I ask at which strain along [1-100] under uniaxial stress the volume per atom of ReMo3Se3S5 (P3m1) reaches 18.47 Å³, within 0.02 Å³, and answer it with PBE+D3(BJ) calculations in the unnamed plane-wave code. Only the settings 0, +1, +2 and +3 % are open to calculation.

At 0 % the result is 18.18 Å³. So far the result is too low. It is known that stretching a crystal usually gives it more volume. This points me to +1 %, and that run gives 18.28 Å³. Drawing a straight line through the two latest results, I expect the target at roughly +2.9 %. The nearest setting I can use is +3 %. It gives 18.51 Å³. The results at +1 % and +3 % fall on either side of the target. A run at +2 %, in between, gives 18.39 Å³. No available setting meets the target. The neighbouring settings +2 % and +3 % give results on either side of 18.47 Å³, and neither is close enough. I report +3 % as the closest, with 18.51 Å³, and estimate by linear interpolation that the target would be reached at about +2.7 %.